## A search among point defects in crystals that contain selenium for a given substitution energy: progress report

We are looking for a crystal among 10 point defects in crystals that contain selenium whose substitution energy is 0.600 eV, to within 0.080 eV. Each candidate is calculated with PBE+D3(BJ) in GPAW 26.7.0, one after the other. We start from the change in volume per atom of each candidate, which earlier calculations provide:

| candidate | crystal structure | defect | change in volume (%) |
|---|---|---|---|
| Ga3InSe4 | P3m1 | Bi-doped, cell of 32 atoms | 1.186 |
| Ga2TeSe | R3m | As-doped, −1% biaxial strain in the (0001) plane, cell of 28 atoms | -1.764 |
| GeSn3Se8 | P-3m1 | Ga-doped, cell of 36 atoms | -2.523 |
| W3MoSe3S5 | Cm | Bi-doped, cell of 24 atoms | 2.529 |
| Ta2W2TeSe7 | P3m1 | I-doped, cell of 36 atoms | 0.268 |
| Ga4SeS3 | P3m1 | I-doped, cell of 32 atoms | 1.293 |
| HfTaTe2Se2 | Pm | S-doped, cell of 24 atoms | -0.553 |
| NbWTe2Se2 | P-6m2 | In-doped, cell of 24 atoms | 2.174 |
| ZrSnSe2S2 | P3m1 | Ga-doped, cell of 24 atoms | -3.592 |
| W3MoSe4S4 | P-6m2 | P-doped, cell of 36 atoms | -0.985 |

Within point defects in crystals that contain selenium, earlier results link a larger change in volume per atom to a higher substitution energy in most cases. This relation shapes the choice of candidates.

1. For the first candidate, S-doped HfTaTe2Se2, the result is -0.530 eV.
2. The result is below the target, which points to a crystal with a larger change in volume per atom. Next is In-doped NbWTe2Se2 (2.174 %), giving 2.599 eV.
3. A linear estimate from the two most recent results gives a change in volume per atom of about 0.432 %. The nearest remaining crystal is I-doped Ta2W2TeSe7, with 0.268 %, and it gives 1.011 eV.

After three runs, we stop here without a suitable crystal. To meet the target of 0.600 eV, the change in volume per atom should lie between -0.553 % and 0.268 %, as both our results and the search rule indicate. No remaining candidate has change in volume per atom in that interval. The closest we came was I-doped Ta2W2TeSe7, with 1.011 eV.